Which biaxial strain in the (10-10) plane gives Se (P3_221) a volume per atom of 24.295 Å³, within 0.030 Å³? This is determined with PBE+D3(BJ) in VASP 6.6.1. Calculations can be run at -1.6, -0.8, 0, +0.8 and +1.6 % only.

At 0 % the result is 24.441 Å³. The current value is too high. It is known that stretching a crystal usually gives it more volume. The next setting is therefore −0.8 %, giving 24.311 Å³. That is close enough to the target, so the search stops here.